### Finding the biaxial strain in the (11-20) plane for a set strain normal to the plane in KIn9Ni2 (P6/mmm)

The search varies the biaxial strain in the (11-20) plane until the strain normal to the plane of KIn9Ni2 (P6/mmm) matches −1.8 % within 0.2 %, using PET-OMat-S in UPET 0.3.1. Runs are possible at -2, -1, +1 and +2 % only.

The first run, at −1 %, gives 0.9 %.

So far the result is too high, and a crystal that is stretched in a plane usually gets thinner across it. The next run therefore uses +2 % and yields −1.8 %.

This result is close enough to −1.8 %, and the search ends after two runs.